**Searching among crystals that contain cadmium for a chosen lattice thermal conductivity at 300 K**

Calculations with r2SCAN, run in VASP 6.6.1, are used here to find which of 11 crystals that contain cadmium has a lattice thermal conductivity at 300 K of 5.36 W/(m K), within a tolerance of 0.30 W/(m K), testing one candidate at a time.

The following table shows the mean atomic mass of each candidate, a property available before the search begins.

```
candidate	mean atomic mass (u)
MgCd2O3 (P-3m1)	49.52
RbCdP (P4/nmm)	76.28
Cd4Te3Se (P-43m)	113.93
Mg3Cd2O5 (Immm)	37.77
MgCd3Se4 (P-43m)	84.68
Cd4TeSe3 (P-43m)	101.77
ZnCdSeS (R3m)	72.21
CsCd4P3 (P4/mmm)	84.43
In2CdO4 (spinel)	58.01
MgCd2Te3 (P3m1)	105.32
MgCdSe2 (P-4m2)	73.66
```

The choice of candidates is guided by what earlier results show for crystals that contain cadmium: a higher mean atomic mass usually comes with a lower lattice thermal conductivity at 300 K.

Starting with In2CdO4, we find a lattice thermal conductivity at 300 K of 16.95 W/(m K). The last result lies above the target, which calls for a higher mean atomic mass. The candidate Cd4Te3Se, at 113.93 u, yields 4.80 W/(m K). Following a straight line through the latest pair of results gives a mean atomic mass of about 111.35 u. At 105.32 u, MgCd2Te3 is the closest candidate left, and it gives 5.39 W/(m K). That result lies within the tolerance, which makes this crystal the one being sought. The search ends after three runs.